Which of 10 crystals that contain arsenic has a mean nearest-neighbour distance of 2.440 Å, within 0.005 Å? I calculate the mean nearest-neighbour distance with r2SCAN in VASP, one candidate at a time.

The mean atomic mass of each candidate is already known and is listed below.

| candidate | mean atomic mass (u) |
|---|---|
| Al7As6P (R3m) | 47.81 |
| Mg3BiAs2P (P-6m2) | 66.10 |
| TaNb3As2P2 (Cm) | 83.93 |
| Al3GaInAs5 (Pm) | 64.01 |
| Al2Ga3InAs6 (Pm) | 68.96 |
| Al8Ga2SbAs5P4 (C2) | 48.78 |
| AlIn5As6 (Pmm2) | 87.55 |
| CdGeAs2 (Aem2) | 83.72 |
| GaAlAs2 (Pmc2_1) | 61.64 |
| AlAs (P4_2/mnm) | 50.95 |

Earlier results on crystals that contain arsenic link a higher mean atomic mass to a larger mean nearest-neighbour distance in most cases, and I rely on that when picking candidates.

For AlIn5As6, the first crystal I calculate, the result is 2.579 Å.

That is too high, so I turn to a crystal with a lower mean atomic mass: AlAs, whose mean atomic mass is 50.95 u. It gives 2.440 Å.

That matches the target of 2.440 Å, and I stop after two runs.